Here we have 11 crystals that contain caesium, and we want the one whose effective electron mass is 0.28 mₑ, give or take 0.03 mₑ. The effective electron mass of each candidate gets calculated with PBEsol in VASP, one after the other.

We can write down the band gap for each candidate, since earlier calculations already give it:

```
candidate,band gap (eV)
CsRb2ScF6 (I4/m),6.045
Cs4HgP2 (R-3m),0.795
CsSe3Cl (R3m),1.115
CsAuO (Cmcm),1.512
Cs2AgPCl6 (Fm-3m),0.690
Cs2O (R-3m),0.931
CsRbY2Cd2N4 (P222),0.331
Cs2CdPbCl6 (P4/mmm),1.039
Cs2Pb2I3Br3 (Pmm2),1.361
CsRbPtCl6 (F-43m),1.885
Cs2Pb2I3Br3 (Pmmm),1.108
```

Here is what guides the choice: among crystals that contain caesium, a larger band gap mostly goes with a larger effective electron mass, going by earlier results.

The first candidate is CsSe3Cl, and it gives 2.41 mₑ.

That is too high, so a crystal with a smaller band gap comes next: CsRbY2Cd2N4, with a band gap of 0.331 eV. It gives 0.28 mₑ.

This is the crystal that meets 0.28 mₑ, and we stop.